## Selecting from crystals that contain cadmium by maximum zone-centre phonon frequency without LO shift

The search covers 11 crystals that contain cadmium, and ends when a candidate with a maximum zone-centre phonon frequency without LO shift of 490.37 cm⁻¹, within 10.00 cm⁻¹, is found. Each PET-MAD-S 1.6 calculation is done in UPET 0.3.1.

Earlier calculations give the following mean nearest-neighbour distance for the candidates:

```json
[
  {"candidate": "CdCu6Cl8 (Fm-3m)", "mean nearest-neighbour distance (Å)": 2.5557},
  {"candidate": "Zn3Cd2TeSe4 (Imm2)", "mean nearest-neighbour distance (Å)": 2.5429},
  {"candidate": "CdS2 (Pa-3)", "mean nearest-neighbour distance (Å)": 2.2923},
  {"candidate": "RbCd2AsS (I-4m2)", "mean nearest-neighbour distance (Å)": 2.6667},
  {"candidate": "Cd3AsP (Cmme)", "mean nearest-neighbour distance (Å)": 2.6925},
  {"candidate": "Zn3Cd3SeS5 (Pmm2)", "mean nearest-neighbour distance (Å)": 2.5698},
  {"candidate": "ZnCdO2 (R3m)", "mean nearest-neighbour distance (Å)": 2.0155},
  {"candidate": "CdHg3SeS3 (Amm2)", "mean nearest-neighbour distance (Å)": 2.5712},
  {"candidate": "ZnCd2Te3 (Imm2)", "mean nearest-neighbour distance (Å)": 2.7117},
  {"candidate": "Mg2Cd3Te4S (Cm)", "mean nearest-neighbour distance (Å)": 2.6990},
  {"candidate": "CsLaCdN2 (Cmc2_1)", "mean nearest-neighbour distance (Å)": 2.4494}
]
```

Among crystals that contain cadmium, a larger mean nearest-neighbour distance has mostly gone with a lower maximum zone-centre phonon frequency without LO shift in earlier results. The search uses this to pick the next candidate.

The search starts with Cd3AsP, which gives 260.05 cm⁻¹. Since this lies below the target, the next candidate is CdS2, with a smaller mean nearest-neighbour distance of 2.2923 Å. It gives 483.94 cm⁻¹. This is the crystal being sought, so the search ends here.